The aim was to identify, among 11 films with (010) faces, a crystal whose ionisation energy is 6.204 eV to within 0.060 eV, with each candidate calculated in turn by r2SCAN in VASP. Prior to these calculations, all structures were relaxed with PBEsol. For each candidate, the table below gives the band gap obtained in earlier calculations.

| candidate | crystal structure | film | band gap (eV) |
|---|---|---|---|
| Al3GaS6(010) | Cm | 5.4 Å | 2.2 |
| Ga2HgSe2(010) | C2/m | 7.5 Å | 0.9 |
| Pb3TeSe2(010) | P2_1/m | 4.4 Å | 1.7 |
| AlHO2(010) | Pnma | 4.3 Å | 4.6 |
| Li2AgCl3(010) | Immm | 13.1 Å | 3.5 |
| LaYO3(010) | P2_1/m | 5.6 Å | 3.0 |
| Al5InP6(010) | Cm | 17.6 Å | 1.4 |
| In2IBr(010) | Amm2 | 11.6 Å | 1.5 |
| BaCSNCl(010) | P2_1/m | 6.9 Å | 4.3 |
| Ge3TeSeS(010) | Cm | 7.9 Å | 0.9 |
| CsPbI3(010) | Pnma | 4.8 Å | 3.5 |

In earlier results for films with (010) faces, crystals with a larger band gap mostly had a higher ionisation energy as well, which guides the selection here.

Calculated first, Ge3TeSeS(010) has an ionisation energy of 4.945 eV.

As the result is too low, Al3GaS6(010) was taken next because of its larger band gap, 2.2 eV, and it gives 6.208 eV.

As this value agrees with 6.204 eV within the tolerance, this is the crystal sought, and the search ends here.